The question was at which shear strain between [100] and [010] the band gap of CdZnS2 (Cm) reaches 1.349 eV, to within 0.007 eV. I've tried to answer it with PBEsol calculations in Quantum ESPRESSO. The calculations can only be run at 0, +1.8, +3.6 and +5.4 %.

At +3.6 %, the starting point, the result was 1.365 eV. Since the result is above the target and one run says nothing about the direction, I ran a second calculation at +5.4 %, which came to 1.331 eV. So the search ends without a match. The target, 1.349 eV, falls between the results for the neighbouring settings +3.6 % and +5.4 %, and neither is within the tolerance. The closest result is 1.365 eV, for +3.6 %. On a straight line between the two, the target would be met at about +4.4 %.